Here is our question. Which of 11 crystals that contain arsenic has an isotopically pure lattice thermal conductivity at 300 K of 37.36 W/(m K), within 1.00 W/(m K)? We calculate the isotopically pure lattice thermal conductivity at 300 K for one candidate at a time, using PBEsol in the unnamed plane-wave code. For each candidate, the Debye temperature has been calculated before. These values are collected below.

| candidate | structure | elastic Debye temperature (K) |
|---|---|---|
| Al7Sb6As | R3m | 290.8 |
| AlGa3Sb2As2 | Cmm2 | 293.1 |
| In2BiAs | I-42d | 179.6 |
| CuGeAsSe | R3m | 268.8 |
| In3SbAsP | P3m1 | 229.4 |
| GaAlAs2 | P-4m2 | 353.1 |
| AlGa2In2As5 | I-4m2 | 293.0 |
| Al7Sb2As2P3 | R3m | 383.8 |
| In6Sb2AsP3 | P3m1 | 231.9 |
| Al2GaIn2As5 | R3m | 299.0 |
| Al3AsP2 | P-4m2 | 468.8 |

Earlier results for crystals that contain arsenic show a trend. Those with a higher Debye temperature mostly have a higher isotopically pure lattice thermal conductivity at 300 K. We use this to guide our choice. The first candidate is Al7Sb2As2P3. Its isotopically pure lattice thermal conductivity at 300 K comes out as 19.48 W/(m K). The result is below what we want. We turn to Al3AsP2, which has a higher Debye temperature of 468.8 K. Its calculation gives 37.60 W/(m K). This crystal fits. The search is over.